The question was at which biaxial strain in the (100) plane the density of states near the Fermi level of Ti2PdPtSi4 (Pm) reached 0.39 states/eV per atom, within 0.01 states/eV per atom. It was answered with WC calculations in SIESTA 5.4.2. Runs were available for -3.6, -2.4, -1.2 and 0 %, and only for these.

Starting at −1.2 %, the calculation returned 0.34 states/eV per atom.
The first value fell short of the target, and a second run at −2.4 % was needed to find the direction. It gave 0.39 states/eV per atom.
This lay close enough to 0.39 states/eV per atom, and the search was ended after two runs.